The question addressed is at which biaxial strain in the (100) plane the mean nearest-neighbour distance of Th3Si2 (P4/mbm) reaches 2.8439 Å, within 0.0020 Å. This is answered by r2SCAN calculations in the unnamed plane-wave code. Only the settings -2, -1, 0, +1 and +2 % are available for the runs.

A first run was made at −1 %, giving 2.8590 Å.
The result so far is too high. Given that stretching a crystal usually moves its atoms apart, the appropriate next setting is −2 %, and the value obtained with it is 2.8440 Å.
This agrees with the target of 2.8439 Å within the tolerance. The search is therefore completed, after two runs.